For ScAlO3 (C2/c), the pressure was sought at which the volume per atom equals 9.32 Å³ to within 0.03 Å³, using SevenNet with SevenNet-l3i5. Of all conceivable settings, runs are possible only at 0, 4, 8 and 12 GPa.

The search was started at 0 GPa, where a value of 9.70 Å³ was obtained.

As the result is too high and pressure lowers the volume per atom, the search was moved accordingly. With 8 GPa, 9.34 Å³ was obtained. The required value of 9.32 Å³ is reproduced within the tolerance. No further settings were tried.